# Determination of the share of Ge replaced by Hf at which GeO2 (rutile) attains a prescribed Grüneisen parameter

For GeO2 (rutile), the share of Ge replaced by Hf is sought at which the Grüneisen parameter amounts to 0.66, with a tolerance of 0.03. Calculations with PBEsol in VASP serve to find it. The settings open to calculation are restricted to 0, 25, 50, 75 and 100 %.

A first calculation is made at 25 %, giving 0.98. The result lies above the target, and one run does not indicate the direction of change. A second run is therefore made at 75 %, giving 0.87.

The change was in the right sense but insufficient. A run further on, at 100 %, follows and yields 0.65. Since this falls within the tolerance, the search is complete, three runs having been made.